**Which number of layers gives SnSe2 (CdI2 type) the wanted minimum direct gap**

I looked for the number of layers that brings the minimum direct gap of SnSe2 (CdI2 type) to 0.85 eV, within 0.01 eV, using PBE+D3 in PySCF and trying one setting after another. I should add that the structures used here had already been relaxed with PBE+D3(BJ). I should add that I can only run the calculations at 1, 2, 3 and 5 layers and at nothing in between.

I started at 2 layers and got 0.95 eV. Since the result was too high and one point alone gives no direction, I added a run at 5 layers, which came out at 0.85 eV. Since this lies within the tolerance, the search was complete after two runs.